Consider SiGe6Pb (Amm2). Calculations with PBEsol+D3 in GPAW are used to find the strain along [010] under uniaxial stress at which its volume per atom equals 24.378 Å³, to within 0.020 Å³. Only the settings -1.6, -0.8, 0, +0.8 and +1.6 % are open to calculation, so the search proceeds over this list alone.

The first run, at 0 %, gives 24.265 Å³. So far the value is too low. Since stretching a crystal usually gives it more volume, the next setting should lie on the side that corrects this, and we therefore try +0.8 %, which gives 24.364 Å³. This is within the tolerance of the target, so the search ends here.